The task is to pick from 9 crystals that contain aluminium the one whose elastic constant C11 is 80.4 GPa, to within 9.0 GPa. Each candidate in turn is calculated with PET-MAD-S 1.6+D3(BJ), using UPET.

Each candidate's formation energy, taken from earlier calculations:

```
candidate     structure  formation energy (eV/atom)
AlGaInN3           P3m1                     -0.7605
AlGa4InAs6         P3m1                     -0.4277
Al3Ga5Te8          P3m1                     -0.4447
Al5As3P2          I-4m2                     -0.6397
GaAlN2             P3m1                     -1.2036
AlGa2As3           P3m1                     -0.4944
Al2InP2N           P3m1                     -0.3898
AlGa3TlSb5          R3m                     -0.1303
AlAs        zinc blende                     -0.5979
```

Earlier results on crystals that contain aluminium show formation energy and elastic constant C11 moving in opposite directions in most cases. So a higher formation energy points to a lower elastic constant C11.

First comes Al5As3P2, with a result of 140.6 GPa. That is too high. So we take a crystal with a higher formation energy: AlGa2As3, at -0.4944 eV/atom. It gives 130.3 GPa. The result exceeds the target, so a higher formation energy is needed. Al2InP2N has -0.3898 eV/atom and gives 130.9 GPa. The rule of thumb failed for Al2InP2N. Its result is further from the target, so formation energy is not the whole story. The search continues. We need to come down, so we choose AlGa3TlSb5, whose formation energy is higher, at -0.1303 eV/atom. This gives 83.7 GPa. This crystal fits. No further candidate is needed.